# A search of crystals of space group P2_12_12_1 by minimum direct gap

There are 10 crystals of space group P2_12_12_1 to choose from. The target is a minimum direct gap of 2.82 eV, with a tolerance of 0.05 eV. The candidates are calculated one after another with r2SCAN in the unnamed code. For all candidates, the mean atomic mass is already available. The following table lists it.

| candidate | mean atomic mass (u) |
|---|---|
| KSi2BO6 | 20 |
| Na2PbO2 | 57 |
| TeO2 | 53 |
| Rb2SnO2 | 64 |
| TiSnO4 | 38 |
| SeO2 | 37 |
| Ba3B2As4 | 81 |
| Li2PbO2 | 51 |
| Rb2PbO2 | 82 |
| HfTiO4 | 48 |

We use a trend to guide the search. For crystals of space group P2_12_12_1, earlier results link a higher mean atomic mass to a smaller minimum direct gap in most cases.

For the first run, I chose TeO2. Its calculated minimum direct gap is 3.67 eV. This is too high. The next choice is Rb2SnO2, which has a higher mean atomic mass of 64 u. Its result is 2.54 eV. A linear estimate from the last two results gives a mean atomic mass of about 61 u. The closest remaining candidate is Na2PbO2, at 57 u. Its result is 2.81 eV. The target is met by Na2PbO2, with 2.81 eV. It took three runs to get there.